We look for the biaxial strain in the (111) plane that gives AlP (zinc blende) a birefringence of -0.052, within 0.003, using PBEsol calculations in VASP. For this exercise, the available settings are limited to 0, +1, +2 and +3 %.

We start at +2 % and obtain -0.035. Next, to find out which way to move from a value that is too high, we run at 0 %: 0.000. From a linear estimate based on the last two runs, the target lies near +3.0 %. The closest setting we can use is +3 %, giving -0.053. With this, the result is within the tolerance and we stop after three runs.

To summarise, the next table shows all of these runs in the order they were performed.

```
strain (%),"birefringence, extraordinary less ordinary index"
2,-0.035
0,0.000
3,-0.053
```